## Setting the band gap of NbBiO4 (Cmmm) through the pressure

The task was to find, by calculation with PBE in SIESTA, the pressure at which NbBiO4 (Cmmm) has a band gap of 1.065 eV within 0.020 eV. Before these calculations, the structures had been relaxed with PBEsol. I should say that runs are possible at 0, 4, 8, 12 and 16 GPa and at nothing in between.

I started at 4 GPa, which gave 1.286 eV.

This is above the target, but a single run doesn't show which way to move. A second run at 0 GPa gave 1.379 eV.

A linear estimate from the last two runs gives about 13.5 GPa. The next run was therefore at 12 GPa, the nearest available setting, with a result of 1.116 eV.

A straight line through the last two runs reaches the target at about 14.3 GPa. The nearest setting available is 16 GPa, which gave 1.036 eV.

The search ends without a setting that meets the tolerance. The target of 1.065 eV falls between the results for 12 GPa and 16 GPa, which are neighbours among the available settings, yet neither is close enough. The nearer one is 16 GPa, with 1.036 eV, and a straight line between the two results reaches the target at about 14.6 GPa.